Target: longitudinal speed of sound = 8.509 km/s ± 0.100 km/s. Candidates: 12 crystals that contain boron. Method: GFN1-xTB in tblite, one candidate per run.

The table lists the volume per atom of each candidate as obtained in earlier calculations.

```json
[
  {"candidate": "B4As3N", "structure": "P-43m", "volume per atom (Å³)": 11.262},
  {"candidate": "B3PN2", "structure": "Cmc2_1", "volume per atom (Å³)": 7.731},
  {"candidate": "B6As2PN3", "structure": "P31m", "volume per atom (Å³)": 9.493},
  {"candidate": "Al3BAs2P2", "structure": "Pm", "volume per atom (Å³)": 18.951},
  {"candidate": "B5SbAs2P2", "structure": "Imm2", "volume per atom (Å³)": 13.243},
  {"candidate": "B4SbAsP2", "structure": "Cm", "volume per atom (Å³)": 13.317},
  {"candidate": "Al2Ga2BP5", "structure": "R3m", "volume per atom (Å³)": 19.992},
  {"candidate": "AlB4AsN4", "structure": "Cm", "volume per atom (Å³)": 12.445},
  {"candidate": "B3AsP2", "structure": "Imm2", "volume per atom (Å³)": 12.334},
  {"candidate": "Al6GaBP8", "structure": "P1", "volume per atom (Å³)": 20.323},
  {"candidate": "GaB3P4", "structure": "P-43m", "volume per atom (Å³)": 14.621},
  {"candidate": "Al3BAsP3", "structure": "Pmm2", "volume per atom (Å³)": 19.001}
]
```

The choice is guided by earlier results for crystals that contain boron, in which a larger volume per atom was mostly accompanied by a lower longitudinal speed of sound.

The first run, on Al3BAs2P2, yields 6.247 km/s. Too low. Next: GaB3P4, with a smaller volume per atom (14.621 Å³). Result: 8.444 km/s. This crystal is the one sought, and the search ends after two runs.